**A set maximum atomic spin moment sought among crystals that contain carbon**

Goal: among 10 crystals that contain carbon, a crystal with a maximum atomic spin moment of 3.618 μB (within 0.080 μB). Each candidate was run singly with LDA in VASP 6.6.1. Known from previous calculations, the mean nearest-neighbour distance of the candidates was as follows.

| candidate | structure | mean nearest-neighbour distance (Å) |
|---|---|---|
| LuFeNiB2C | I-4m2 | 1.8231 |
| TaNbCrC3 | P3m1 | 2.1274 |
| Fe3NiC | Pm-3m | 1.9849 |
| Mn2CO | R-3m | 1.9924 |
| TaNbCr2CN3 | P4mm | 2.0984 |
| VSnPbC | P3m1 | 2.1884 |
| TiCrCN | P4/mmm | 2.0268 |
| CoNiC2 | P4/mmm | 2.1183 |
| CoNiC2O6 | R-3 | 1.4345 |
| MnAuC2O6 | R-3 | 1.4689 |

Among crystals that contain carbon, a larger mean nearest-neighbour distance had mostly gone with a smaller maximum atomic spin moment in earlier results. The search was steered by this. The first crystal calculated was VSnPbC, with a result of 1.142 μB. Too low, so a crystal with a smaller mean nearest-neighbour distance was taken next: MnAuC2O6 (mean nearest-neighbour distance 1.4689 Å). It gave 3.641 μB. Its result lay within the tolerance, so this was the crystal looked for. The search ended after two runs.